**Dependence of the in-plane stress of BaTiO3 (R3m) on biaxial strain in the (0001) plane**

This experiment determines, with PBE in Quantum ESPRESSO 7.5, the biaxial strain in the (0001) plane at which BaTiO3 (R3m) has an in-plane stress within 0.70 GPa of −8.08 GPa. The available settings are limited to -2.4, -1.2, +1.2 and +2.4 %, and each run uses one of these.

First setting: +2.4 %. Result: 5.77 GPa. The current result is too high. It is known that more stretching needs more tensile stress, so the search moves to −1.2 %, where the value is −3.64 GPa. A straight line through the last two runs reaches the target at about −2.9 %. The nearest available setting is −2.4 %, which gives −7.81 GPa. The result agrees with the target of −8.08 GPa to within the tolerance, so the search is complete after three runs.